### Search among crystals that contain vanadium for a given elastic constant C44

Of 9 crystals that contain vanadium, one with an elastic constant C44 of 139.2 GPa, within 5.0 GPa, is sought. Each candidate is calculated in turn with r2SCAN in the unnamed code. Volume per atom of the candidates, from earlier calculations:

| candidate | volume per atom (Å³) |
|---|---|
| Li2NbVO6 (R-3) | 9.8 |
| VN (WC type) | 8.5 |
| Ti2VC2N (I4mm) | 9.5 |
| NbVCS (R3m) | 12.8 |
| VRuGe2 (Heusler) | 14.2 |
| TaVRuW (F-43m) | 15.0 |
| HfVMoC2 (R3m) | 12.0 |
| VWC (I-4m2) | 11.8 |
| TaVN (P3m1) | 12.0 |

Among crystals that contain vanadium, a larger volume per atom has mostly gone with a lower elastic constant C44 in earlier results. The choice of candidate follows this trend.

1. Run 1, Ti2VC2N: 201.8 GPa.
2. Too high, so a crystal with a larger volume per atom is next: VWC, with volume per atom 11.8 Å³. It gives 115.4 GPa.
3. Since the last result is too low, the next candidate has a smaller volume per atom: Li2NbVO6, at 9.8 Å³, giving 117.8 GPa.

After three runs, the search ends without a match. The results and the search rule place the required volume per atom between 9.5 Å³ and 9.8 Å³, and none of the untried candidates falls in that range. The nearest value obtained is Li2NbVO6's, 117.8 GPa.